This search fixes the strain along [001] under uniaxial stress for which Zr2Hf3C5 (C2/m) reaches a mean nearest-neighbour distance of 2.328 Å, give or take 0.001 Å. Calculations: PBE, VASP. The setup allows runs at -1.6, -0.8, 0, +0.8 and +1.6 % and at no other settings.

Starting point +0.8 %. Result: 2.332 Å. The current value is too high. Because stretching a crystal usually moves its atoms apart, the search continues with -0.8 % and gets 2.325 Å.

The linear estimate from the last two runs points to -0.11 %. We run at 0 %, the closest setting we have, and get 2.328 Å. That lies close enough to 2.328 Å, and the search ends after three runs.

All runs so far appear here in order:

| strain (%) | mean nearest-neighbour distance (Å) |
|---|---|
| 0.8 | 2.332 |
| -0.8 | 2.325 |
| 0 | 2.328 |